# Biaxial strain in the (100) plane and the volume per atom of NiPt (P4/mmm)

At which biaxial strain in the (100) plane does NiPt (P4/mmm) reach a volume per atom of 12.892 Å³, to within 0.040 Å³? This is settled by PBEsol calculations run in Quantum ESPRESSO. Runs can be done at -1.2, 0, +1.2 and +2.4 % only.

Starting point 0 % yields 12.815 Å³.
With the value too low and the fact that stretching a crystal usually gives it more volume, +1.2 % is the next setting to run. It yields 13.000 Å³.
Search ends without a match. The target of 12.892 Å³ lies between the results for 0 % and +1.2 %, which are neighbouring settings, but neither is within tolerance. Closest is 0 % at 12.815 Å³. A straight line between the two results reaches the target at about +0.5 %.